Setting the lattice parameter c of Si5Sn (Imm2) through the choice of pressure

We seek the pressure at which the lattice parameter c of Si5Sn (Imm2) reaches 5.7008 Å within 0.0020 Å, using calculations with GFN1-xTB in tblite 0.8.0. Runs exist for 0, 0.5, 1 and 1.5 GPa and for no other setting.

We start at 0 GPa, which gives 5.7312 Å. The current value is too high, and pressure usually shortens the lattice parameters. Accordingly, 0.5 GPa is tried next and yields 5.7201 Å.

From a straight line through the last two results, the target lies at about 1.37 GPa. We run at 1.5 GPa, the nearest setting available, and obtain 5.6999 Å. The result matches the target of 5.7008 Å within tolerance, and no further runs are needed.